Searching crystals of space group R3m for a target minimum direct gap

This search asks which of 9 crystals of space group R3m has a minimum direct gap of 1.69 eV to within 0.10 eV. Candidates are calculated one by one with r2SCAN, using VASP 6.6.1. From earlier calculations, the candidates have the following formation energies.

| candidate | formation energy (eV/atom) |
|---|---|
| Sn4Se3S5 | -0.46 |
| AlN | -1.68 |
| AlGaAsP | -0.57 |
| Mg2Zn2SeS3 | -1.27 |
| ZnIn4As4S | -0.45 |
| MgZn2S3 | -1.19 |
| GeSnSeS | -0.28 |
| InSiP | -0.18 |
| Cd2AsI | -0.40 |

The choice is guided by a trend seen in earlier results for crystals of space group R3m: a higher formation energy mostly means a smaller minimum direct gap.

1. The search begins with ZnIn4As4S. Its calculated minimum direct gap is 0.20 eV.
2. Since the value is too low, we move to MgZn2S3, which has a lower formation energy (-1.19 eV/atom). The result is 2.98 eV.
3. The result is above the target. Next is AlGaAsP, with a higher formation energy of -0.57 eV/atom, which gives 1.68 eV.

This is the crystal we were after, which ends the search after three runs.